# Setting the minimum direct gap of SiH9C3Cl (P2_1/m) by adjusting the pressure

Problem: find the pressure for which the minimum direct gap of SiH9C3Cl (P2_1/m) is 6.295 eV, within 0.020 eV. Method: calculations with BLYP+D3, carried out in SIESTA. These calculations use structures that had already been relaxed with HSE06+D3. We are restricted to runs at 0, 0.5, 1 and 1.5 GPa.

A first run is made at 1.5 GPa, and it gives 6.382 eV. Next comes 1 GPa, which gives 6.289 eV. It is chosen because the first run, made at the extreme setting, gave a value that was too high, so only settings on the opposite side are left to try. No more runs are needed, since this result is within the tolerance of the target. Interpolated between the runs, the value would equal 6.295 eV at about 1.032 GPa.